# Longitudinal speed of sound across crystals of four elements: looking for a match

I am searching 15 crystals of four elements for a longitudinal speed of sound of 3.620 km/s, within 0.200 km/s, calculating one candidate at a time with MACE-MPA-0 in MACE.

Listing the volume per atom of each candidate, taken from calculations done before:

\begin{tabular}{lrr}
\hline
candidate & structure & volume per atom (Å³) \\
\hline
CoPtSiGe & Pmc2\_1 & 14.18 \\
Sc3AlGaN5 & Cm & 10.56 \\
Hf2NbIrO8 & Cmm2 & 12.31 \\
In4SbP2N & R3m & 25.76 \\
Mg3ZnTeS3 & Amm2 & 24.93 \\
KTl2Bi3S6 & C2/m & 27.97 \\
Cd2SiSnO6 & Fm-3m & 11.07 \\
FeNi5PdRe & P4/mmm & 12.19 \\
Ti2VSi4Ge2 & C222 & 14.21 \\
CaCu2SnSe4 & I-42m & 26.44 \\
LuYSc2O6 & R3 & 13.10 \\
Ba2Ti2S5O & I4/mmm & 21.02 \\
Al8Co2NiPt & P422 & 14.52 \\
BaSrTa2O6 & P4/mmm & 13.75 \\
MnCoNi9Pt & P4mm & 11.56 \\
\hline
\end{tabular}

From what I have seen before for crystals of four elements, the longitudinal speed of sound tends to fall as the volume per atom rises. I pick candidates on that basis.

Starting with Sc3AlGaN5, I get a longitudinal speed of sound of 8.560 km/s. To bring the value down I chose CaCu2SnSe4, whose volume per atom of 26.44 Å³ is larger. Its result is 3.537 km/s. Good enough: this crystal meets the target, and it took two runs.